Using SIESTA 5.4.2 at the PBEsol level, we calculate the minimum direct gap of 10 crystals of space group Pmm2 one at a time until a value of 1.03 eV, within 0.10 eV, is found. The candidates are listed below together with their volume per atom, as obtained in earlier calculations.

```
candidate   volume per atom (Å³)
Sr2NbBiO6                  16.59
WSnO5                      14.18
HfTiPb2O6                  13.30
BaSrZr2O6                  14.37
GaInAsP                    24.35
Zr3HfO8                    11.10
ZrHf2TiO8                  10.67
Zn3CdSe4                   24.22
MgCdHg2Te4                 34.46
Sr2TaBiO6                  16.72
```

Among crystals of space group Pmm2, previous calculations show that a larger volume per atom generally accompanies a smaller minimum direct gap. The selection is informed by this correlation.

The initial calculation, for Zr3HfO8, returns a minimum direct gap of 4.13 eV.

As this exceeds the target, a crystal with a larger volume per atom is chosen next: GaInAsP, with 24.35 Å³, which gives 0.32 eV.

From a linear estimate through the last two points, the target should lie at a volume per atom of approximately 21.88 Å³. We therefore calculate Zn3CdSe4 (24.22 Å³), the nearest remaining candidate, obtaining 1.07 eV.

As this matches the target within the tolerance, the crystal sought has been found and the search terminates.